I want the biaxial strain in the (110) plane that brings the in-plane stress of CaSn3 (Cu3Au type) to -2.7 GPa, within 0.3 GPa, and I find it through PBEsol calculations in GPAW. Only the following settings can be used for a run: -3, -1.5, +1.5 and +3 %.

My first run is at +3 % and gives 2.8 GPa. At this point the result was too high. It is known that more stretching needs more tensile stress, so the next run used +1.5 % and gave 1.5 GPa. A straight line through the last two runs reaches the target at about -3.3 %. The nearest available setting is -3 %, which gives -2.8 GPa. This result is close enough to the target of -2.7 GPa, and I end the search after three runs.

All runs described so far are summarized below, listed in the order they were made.

\begin{tabular}{lr}
\hline
strain (\%) & in-plane stress (GPa) \\
\hline
3 & 2.8 \\
1.5 & 1.5 \\
-3 & -2.8 \\
\hline
\end{tabular}